**Finding the biaxial strain in the (100) plane that gives Zn2TeSe (P2) a desired mean nearest-neighbour distance**

The question addressed here is at which biaxial strain in the (100) plane the mean nearest-neighbour distance of Zn2TeSe (P2) reaches 2.507 Å, within 0.002 Å, and it is answered by PBEsol calculations in the unnamed plane-wave code. Calculations are available only at -1.2, 0, +1.2 and +2.4 %, so the answer can be given only in terms of these settings.

At 0 %, the initial run produces 2.519 Å. The value obtained so far is too high, and since stretching a crystal usually moves its atoms apart, the next run was placed at -1.2 %, which gave 2.506 Å. Since this agrees with the target of 2.507 Å within the tolerance, no further runs are needed. Between the runs already made, the value of exactly 2.507 Å would be reached at roughly -1.11 %, according to an interpolation.